### BiSBr (single layer): choosing the biaxial strain in its plane to obtain a given minimum direct gap

To find the biaxial strain in its plane that brings the minimum direct gap of BiSBr (single layer) to 1.759 eV within 0.010 eV, a series of PBEsol calculations was run in GPAW. Calculations are, however, available only at -1.5, -0.75, 0, +0.75 and +1.5 %, so the answer must be drawn from these settings alone.

We begin at 0 %, which gives 1.808 eV. The result lies above the target, but one run cannot indicate the direction to move. A second run at -0.75 % gives 1.850 eV. Taking the last two results to lie on a straight line gives an estimate of about +0.88 %, and the run is made at the nearest available setting, +0.75 %. It gives 1.755 eV. As this is within the tolerance of the target, the search is complete, having required three runs in all.